**Which of the crystals with the wurtzite structure has the wanted Debye temperature?**

We have 11 crystals with the wurtzite structure. We look for one with a Debye temperature of 229.0 K, within 20.0 K. Each candidate is calculated separately with PET-MAD-S 1.6, using UPET. We already know the volume per atom of every candidate from earlier calculations. The values are as follows.

```
candidate  volume per atom (Å³)
ZnSe                       22.8
GaSb                       28.9
VN                         10.7
AlAs                       22.9
ZnTe                       28.5
BN                          5.9
ZnO                        11.8
MgO                        11.8
ZnS                        19.6
GaN                        11.4
InSb                       35.0
```

Earlier results for crystals with the wurtzite structure show that those with a larger volume per atom mostly have a lower Debye temperature. We use this to choose the next candidate.

For ZnSe, the first candidate, we get 272.6 K. The value is above the target. The next candidate should have a larger volume per atom. We take AlAs, whose volume per atom is 22.9 Å³. The result is 382.3 K. The value for AlAs went away from the target. The volume per atom is clearly not the only factor. The search continues. We are too high. A crystal with a larger volume per atom should help. ZnTe has 28.5 Å³ and gives 224.7 K. This matches the target of 229.0 K, so this crystal is the answer.